This entry records a search among 10 crystals of three elements for one with a band gap of 1.419 eV, within 0.200 eV. Candidates are calculated one after another with HSEsol, using VASP 6.6.1. Structural relaxation was carried out separately, with r2SCAN, before these values were calculated. The candidates are listed below with their mean atomic mass, which is already known.

```
candidate                  mean atomic mass (u)
Al2AsP (Pm)                                40.0
RbMgF3 (cubic perovskite)                  33.4
PbZrO3 (cubic perovskite)                  69.3
InBSb2 (P-4m2)                             92.3
NiCuO2 (P-4m2)                             38.6
NaZnAs (P4/nmm)                            54.4
Al3In2P5 (R3m)                             46.5
Pb2TeSe (P4/mmm)                          155.2
RbIrS2 (R-3m)                              85.5
ZrTiO4 (P2_1/m)                            33.8
```

The choice is guided by earlier results for crystals of three elements: in these, the band gap is mostly smaller where the mean atomic mass is higher.

1. ZrTiO4 is tried first and gives 5.049 eV.
2. As the result is too high, the search moves to a higher mean atomic mass, choosing RbIrS2 (85.5 u). This gives 0.000 eV.
3. The last two results, joined by a straight line, reach the target at a mean atomic mass of approximately 71.0 u. The next candidate is therefore PbZrO3 (69.3 u), giving 3.403 eV.

The search ended without a match. Going by the results so far and the rule that guided the search, the wanted crystal should have a mean atomic mass between 69.3 u and 85.5 u, but none of the untried candidates falls within that range. The closest result was that of RbIrS2, at 0.000 eV.